The pressure is sought at which LaMgScO4 (I4mm) has a density of 5.34 g/cm³, to within 0.01 g/cm³. The density is calculated with MACE-MPA-0+D3(BJ) using MACE. Runs can be performed at 0, 2, 4 and 8 GPa, and at no other setting.

Starting at 0 GPa, the calculation returns 5.26 g/cm³. It is known that pressure raises the density. As the value was too low, the search moved to 2 GPa, and the result was 5.34 g/cm³. This is within the tolerance, and the search was stopped after two runs.